This section seeks the pressure that brings the minimum direct gap of Li2S (antifluorite) to 4.423 eV, within 0.070 eV. The calculations are done with PBEsol in PySCF. Only the settings 0, 3, 6 and 12 GPa were available for the runs.

With 0 GPa as the first setting, the result is 4.200 eV.

Because the opening run already used the outermost setting and came out too low, the search could move in one direction only. The next run used 6 GPa, with the result 4.843 eV.

A straight line through the last two runs reaches the target at about 2.1 GPa. The nearest available setting is 3 GPa, and it gives 4.546 eV.

Neither of the adjacent settings 0 GPa and 3 GPa meets the tolerance, although the target of 4.423 eV lies between their results. The closest result belongs to 3 GPa, with 4.546 eV. A linear estimate between the two puts the crossing at roughly 1.9 GPa.